A beginner's guide to choosing among crystals that contain caesium by band gap

Using r2SCAN+D3(BJ) in the unnamed plane-wave code, we calculate the band gap of one candidate at a time, looking among 9 crystals that contain caesium for one that gives 3.50 eV within 0.09 eV. Before these calculations, the crystal structures had been relaxed with a different method, r2SCAN. Each candidate's mean atomic mass is known in advance and appears in the table.

| candidate | structure | mean atomic mass (u) |
|---|---|---|
| Cs2AsPH4O8 | Pm | 31.5 |
| CsPH2O4 | P2_1/m | 28.7 |
| Cs4Sn4BrCl11 | Pm | 73.8 |
| Cs2Sn2Br5Cl | Pmc2_1 | 93.8 |
| CsSnCl3 | Pnma | 71.6 |
| Cs3NbO8 | I-42m | 51.6 |
| Cs4Sn4Br5Cl7 | Pm | 82.7 |
| CsSnBr3 | Pnma | 98.3 |
| Cs2YAgF6 | Fm-3m | 57.7 |

Earlier results tell us something helpful about crystals that contain caesium: those with a higher mean atomic mass mostly have a smaller band gap. We let this guide the search. First up is Cs2Sn2Br5Cl, for which we obtain 2.84 eV. To bring the value up toward the target, we try Cs4Sn4Br5Cl7, with a lower mean atomic mass of 82.7 u. The result is 3.23 eV. A linear estimate from the last two results suggests a mean atomic mass of about 75.0 u. Among the crystals still left, Cs4Sn4BrCl11 is nearest, at 73.8 u. Its result is 3.37 eV. From a linear estimate through the last two points, the target lay near a mean atomic mass of 65.5 u. The nearest candidate left was CsSnCl3, with 71.6 u. Its result was 3.47 eV. This lies within the tolerance, so the search ends with this crystal.